This part of the data set asks which of 12 crystals of three elements has a minimum direct gap of 1.118 eV, within 0.200 eV. The minimum direct gap is calculated for one candidate at a time with PBE+D3(BJ) in SIESTA.

The following table collects the formation energy of the candidates, as found in earlier calculations.

```json
[
  {"candidate": "GaInS2", "structure": "P-6m2", "formation energy (eV/atom)": -0.683},
  {"candidate": "LiGaCl4", "structure": "C2/m", "formation energy (eV/atom)": -1.509},
  {"candidate": "MgSiAs2", "structure": "Pna2_1", "formation energy (eV/atom)": -0.266},
  {"candidate": "ZnCd3Cl8", "structure": "C2/m", "formation energy (eV/atom)": -1.244},
  {"candidate": "MgGeN2", "structure": "R-3m", "formation energy (eV/atom)": -0.621},
  {"candidate": "CaPbF4", "structure": "R-3m", "formation energy (eV/atom)": -3.265},
  {"candidate": "GaSBr", "structure": "Pmmn", "formation energy (eV/atom)": -0.851},
  {"candidate": "Sb2Te2Se", "structure": "R3m", "formation energy (eV/atom)": -0.173},
  {"candidate": "GaInSe2", "structure": "Pmn2_1", "formation energy (eV/atom)": -0.544},
  {"candidate": "SrCaF4", "structure": "R-3m", "formation energy (eV/atom)": -4.116},
  {"candidate": "ZnSnN2", "structure": "R-3m", "formation energy (eV/atom)": -0.038},
  {"candidate": "GaIn3Se4", "structure": "P3m1", "formation energy (eV/atom)": -0.510}
]
```

Within crystals of three elements, previous results show an opposite trend between the two properties: as the formation energy increases, the minimum direct gap mostly decreases. The next candidate is chosen with this in mind. For the first candidate, GaIn3Se4, the calculation gives 0.355 eV. That is below the target. The next candidate therefore has a lower formation energy: GaSBr, at -0.851 eV/atom, which gives 1.489 eV. By a linear estimate from the last two results, the target corresponds to a formation energy near -0.739 eV/atom. The closest remaining candidate is GaInS2 (-0.683 eV/atom), which yields 1.087 eV. It matches the target of 1.118 eV, so the search ends here.